The aim of this search is to find the biaxial strain in the (010) plane at which the density of GaAl3N4 (Pm) reaches 4.12 g/cm³, within 0.01 g/cm³. Each run is an r2SCAN calculation in the unnamed code. Only the settings -2, -1, 0, +1 and +2 % can be computed.

At 0 %, the first calculation gives 4.03 g/cm³.

Because stretching a crystal usually lowers its density, and the value so far is too low, the workflow moves to −1 %. This run gives 4.09 g/cm³.

The direction was right, and the next run goes further along it, to −2 %. The result there is 4.14 g/cm³.

The target of 4.12 g/cm³ lies between the results for −2 % and −1 %, which are neighbouring settings, but neither result is within the tolerance. The closest is −2 %, with 4.14 g/cm³. A straight line between the two results reaches the target at about −1.6 %.